Runs with PBE in the unnamed code are used to find a crystal with a bulk modulus of 153 GPa, within 1 GPa. There are 9 crystals with the cubic perovskite structure to choose from, and they are calculated one at a time. The mean nearest-neighbour distance of each candidate is known from earlier calculations. The table lists these values.

| candidate | mean nearest-neighbour distance (Å) |
|---|---|
| BaTiO3 | 2.18 |
| SrZrO3 | 2.26 |
| AlGaO3 | 1.99 |
| RuPbO3 | 2.16 |
| HfPbO3 | 2.26 |
| ScAlO3 | 1.97 |
| TiInO3 | 2.12 |
| CaTiO3 | 2.10 |
| PbTiO3 | 2.15 |

Among crystals with the cubic perovskite structure, a larger mean nearest-neighbour distance mostly goes with a lower bulk modulus. The search uses this to pick candidates.

1. Candidate 1 is AlGaO3, with a bulk modulus of 164 GPa.
2. Too high a value calls for a larger mean nearest-neighbour distance. The next candidate is CaTiO3, at 2.10 Å. The result is 176 GPa.
3. CaTiO3 does not follow the rule of thumb. Its result lies further from the target. Clearly the mean nearest-neighbour distance is not the whole story, and the search continues. To bring the value down, we pick SrZrO3, whose mean nearest-neighbour distance of 2.26 Å is larger. This yields 153 GPa.

The tolerance is met. The search ends after three runs.